We want the mean nearest-neighbour distance of Ga3InSe4 (P3m1) to come to 2.506 Å, give or take 0.001 Å, and we look for the biaxial strain in the (0001) plane that does this. Each run is a PBE+D3(BJ) calculation in GPAW 26.7.0. Only -1.5, -1, -0.5 and 0 % can be chosen as settings for a run.

Our first calculation is at 0 %. It gives 2.517 Å. The current value is too high, and since stretching a crystal usually moves its atoms apart, we choose -1 % for the next run. It yields 2.510 Å. A linear estimate from the last two runs puts the target near -1.57 %. We run at -1.5 %, the closest available setting, and get 2.506 Å. With this, we are within the tolerance of the target, and no further runs are needed.